The band gap of ScInN2 (P4/mmm) as a function of strain along [110] under uniaxial stress: locating the target

For ScInN2 (P4/mmm), we are looking for the strain along [110] under uniaxial stress that gives a band gap of 0.262 eV within 0.010 eV. Each run is a PBE calculation in the unnamed code. Only 0, +1.2, +2.4 and +3.6 % are open to us as settings for the runs.

First up is the run at 0 %, which gives 0.406 eV. A value that is too high from the very end of the range narrows things down to one side. Our next run therefore used +1.2 %, and it returned 0.355 eV. A straight line through the last two runs reaches the target at about +3.4 %. The nearest setting we can use is +3.6 %, which gives 0.183 eV. Following a straight line through the last two runs, the target should be near +2.5 %. At +2.4 %, the nearest setting available, we get 0.267 eV. This meets the target of 0.262 eV within the tolerance, and the search is finished.